Using MACE-MPA-0 in MACE 0.3.16, we look for the strain along [0001] under uniaxial stress that gives MnCdSe2 (R-3m) a uniaxial stress of -0.5 GPa, within 0.1 GPa. We are restricted to the settings -1.5, -0.75, +0.75 and +1.5 %, since these are the only ones for which calculations can be run.

Starting at +1.5 %, we find 1.0 GPa. The value so far is too high. Since more stretching needs more tensile stress, the next setting lies on the side that corrects this, and it is +0.75 %. It gives 0.5 GPa. By a linear estimate from the two latest runs the target lies at about -0.75 %, so the next run is made at -0.75 %, the nearest setting available. It gives -0.5 GPa. With this result inside the tolerance, the search is complete. It took three runs.